Calculations with PBE in ABINIT 10.8.3 are used to establish the strain along [001] under uniaxial stress that gives B2PN (P-4m2) a band gap of 0.549 eV, to within 0.007 eV. Calculations are available only at the settings 0, +1.5, +3 and +4.5 %.

A first calculation is made at 0 %, with the result 0.496 eV. At the outermost setting used in the first run, the value came out too low, which leaves only the settings on one side. Of these, +1.5 % is taken next and gives 0.547 eV. With this result inside the tolerance, the search is complete after two runs.